The task was to determine the biaxial strain in the (111) plane that brings the density of MgO (rock salt) to 3.475 g/cm³ within 0.009 g/cm³. I used PBEsol in GPAW for this. The calculations can only be carried out at -1.6, -0.8, 0, +0.8 and +1.6 %, so the answer is limited to these settings.

The first run, at +0.8 %, gave 3.518 g/cm³.

It is known that stretching a crystal usually lowers its density. As the value was too high, the next run used +1.6 %, and the result was 3.473 g/cm³.

With this result the target is met within the tolerance, after two runs.

Interpolating between the runs, exactly 3.475 g/cm³ would be reached at about +1.564 %.